At what pressure does BN (zinc blende) reach a density of 3.59 g/cm³, within 0.01 g/cm³? I worked it out with PBE calculations in the unnamed code. Keep in mind that I can only compute at -1, 0, 0.9, 2.1, 4.5, 9, 15 and 22.5 GPa.

My first run was at 0.9 GPa, which gives 3.47 g/cm³. So far the value is too low. We know that pressure raises the density, so the next setting I tried was 4.5 GPa. It gave 3.50 g/cm³. Fitting a straight line to the last two points puts the target near 15.30 GPa, so I ran the closest available setting, 15 GPa, and got 3.59 g/cm³. That is within the tolerance, so I stopped there.